We look for a minimum direct gap of 3.4 eV, within 0.1 eV, among 9 crystals of space group P4/mmm. Each candidate is calculated in turn with LDA in ABINIT. Here are the formation energies of all candidates, taken from earlier calculations.

```
candidate  formation energy (eV/atom)
Ba2ZrHfO6                     -3.7277
SrHf2PbO6                     -3.3245
SrCaHf2O6                     -3.6995
Ba2ZrPbO6                     -2.8323
Ba2ZrSnO6                     -3.1274
SrHf2ZnO6                     -3.0225
CsBr2F                        -1.7000
BaSrHf2O6                     -3.7827
Ba2ZrTiO6                     -3.5799
```

The choice is guided by a trend seen earlier for crystals of space group P4/mmm. Those with a higher formation energy mostly show a smaller minimum direct gap.

The first candidate is SrHf2ZnO6, with a minimum direct gap of 0.5 eV. Below the target. Next is BaSrHf2O6, with a formation energy of -3.7827 eV/atom, which is lower. The calculation gives 3.8 eV. Through the last two results a straight line suggests a formation energy near -3.6906 eV/atom. SrCaHf2O6, at -3.6995 eV/atom, is the nearest of the remaining candidates and gives 3.9 eV. SrCaHf2O6 does not follow the rule of thumb: its result is further from the target. Other factors besides formation energy play a part, so we go on. Since the value lies above the target, we take SrHf2PbO6, whose formation energy is higher at -3.3245 eV/atom. Its result is 3.3 eV. Since this lies within the tolerance, the search ends with this crystal.